The question was what biaxial strain in the (100) plane brings the mean nearest-neighbour distance of La2ScAlO6 (C2/m) to 2.015 Å, give or take 0.002 Å. I searched for the answer with LDA in Quantum ESPRESSO. Runs are possible only at -1.5, 0, +1.5 and +3 %.

At 0 %, the first result was 2.004 Å. The value so far was too low. Since stretching a crystal usually moves its atoms apart, I knew which side to go to, and the next run at +3 % gave 2.026 Å. A straight line through the last two runs reaches the target at about +1.5 %. The nearest setting I could use was +1.5 %, and it gave 2.015 Å. That falls within the tolerance, so I did not need further runs. It took three runs in all.

The table below collects the runs described above, in the order in which I made them.

```
strain (%)  mean nearest-neighbour distance (Å)
0                                         2.004
3                                         2.026
1.5                                       2.015
```